**The elastic constant C11 across crystals of space group Pm-3m and the search for a match**

Our target is an elastic constant C11 of 127.2 GPa, within 20.0 GPa, among 12 crystals of space group Pm-3m. Candidates are calculated one at a time with PET-OMat-S in UPET 0.3.1. We start from the mean nearest-neighbour distance values of the candidates, which earlier calculations have already provided.

| candidate | mean nearest-neighbour distance (Å) |
|---|---|
| Lu4Se3S | 2.79 |
| SiBi7 | 3.22 |
| Zr4CN3 | 2.31 |
| Cd3PbSe4 | 2.94 |
| Sc3TlC | 2.47 |
| Nb15In | 2.85 |
| LiCo3C | 2.01 |
| Ti4C3N | 2.16 |
| Mn4C | 2.04 |
| Fe3HgC | 2.11 |
| Bi | 3.28 |
| V3CdN | 2.18 |

Among crystals of space group Pm-3m, a larger mean nearest-neighbour distance has mostly gone together with a lower elastic constant C11 in earlier results. This trend guides which candidate we try next.

First in line is Bi. Its elastic constant C11 is 96.8 GPa. The result falls short of the target, which points to a smaller mean nearest-neighbour distance. We therefore take SiBi7 (3.22 Å) and obtain 126.5 GPa. This meets the target of 127.2 GPa within the tolerance, so the search ends with this crystal.